The aim is to find the thickness of a film with (001) faces at which the band gap of TiO2 (Pnma) reaches 2.701 eV within 0.008 eV. Each run uses PBE in CP2K. Before these calculations, the structures were relaxed with PBEsol. Only the settings 4.5, 9, 13.5 and 18 Å are available for calculation.

At 13.5 Å, the first run yields 2.681 eV. The value lies too low. To find which way to go, the next run is at 9 Å, and it gives 2.660 eV. The value moved further from the target. The next run is therefore at 18 Å, on the other side. It yields 2.700 eV. This result matches the target of 2.701 eV within the tolerance. The search ends here, after three runs.